## Screening of crystals of space group P4/mbm for a chosen value of the formation energy

Among 16 crystals of space group P4/mbm, I look for a formation energy of −0.4285 eV/atom within 0.1000 eV/atom. Each candidate is calculated in turn with MACE-MPA-0 in MACE.

From earlier calculations, I have the following values of volume per atom for the candidates.

| candidate | volume per atom (Å³) |
|---|---|
| Sr2NbRuO6 | 13.2 |
| NaTaO3 | 12.3 |
| La2InCu2 | 24.4 |
| LiTaO3 | 11.7 |
| GaInTeSe | 29.3 |
| SrSnO3 | 13.7 |
| Y3Ag2 | 26.5 |
| Y3Au2 | 25.8 |
| La2MgCu2 | 24.6 |
| AgSbO3 | 12.6 |
| SrTiO3 | 12.3 |
| Sr2HfSnO6 | 13.8 |
| MgHfO3 | 12.4 |
| NaSbO3 | 11.9 |
| PbTiO3 | 12.6 |
| La2AlGaO6 | 11.6 |

Among crystals of space group P4/mbm, a larger volume per atom has mostly gone with a higher formation energy in earlier results, and I rely on this to choose among the candidates.

I begin with La2MgCu2 and find a formation energy of −0.1995 eV/atom. The result exceeds the target. I therefore choose La2InCu2, whose volume per atom is smaller at 24.4 Å³, and obtain −0.3486 eV/atom. I therefore take this crystal as the one I was looking for, since its result meets the target within the tolerance. In total I made two runs.